### Screening crystals that contain cobalt by formation energy

From 9 crystals that contain cobalt, find one with a formation energy of -0.718 eV/atom, to within 0.030 eV/atom. Candidates are calculated singly with PBEsol in SIESTA 5.4.2.

Already available for every candidate is its mean atomic mass:

| candidate | structure | mean atomic mass (u) |
|---|---|---|
| AlCoNi2 | R-3m | 50.83 |
| In2CoAu | Cmmm | 121.39 |
| Al5Co3 | Pm | 38.96 |
| CrCoPt2O4 | C2/m | 70.64 |
| FeCo2Pd4 | R-3m | 85.63 |
| CoPtB | Fmmm | 88.27 |
| MnCoP | P-62m | 48.28 |
| YVCoAu | Amm2 | 98.94 |
| FeCoB2 | I-4m2 | 34.10 |

Guide for the choice: in earlier results for crystals that contain cobalt, the formation energy is mostly higher where the mean atomic mass is higher. First comes YVCoAu. Its formation energy is -0.025 eV/atom. To bring the value down, MnCoP is taken next, since its mean atomic mass is lower (48.28 u). The result is -0.704 eV/atom. The search therefore ends here, after two runs, with the crystal that reaches -0.718 eV/atom.